For Zn3CdHgSe5 (Imm2), we look for the biaxial strain in the (001) plane that brings the mean nearest-neighbour distance to 2.5092 Å, within 0.0008 Å. The runs are done with MACE-MPA-0+D3(BJ) in MACE 0.3.16. Runs can only be done at 0, +1, +2 and +3 %. Nothing in between is available.

We start at 0 % and obtain 2.5041 Å. So far the result is too low. It is known that stretching a crystal usually moves its atoms apart. This points to +1 % as the next setting, and it gives 2.5097 Å. The run at +1 % gives 2.5097 Å, which meets the target, after two runs in total. Between the runs, interpolation gives about +0.91 % as the point of exactly 2.5092 Å.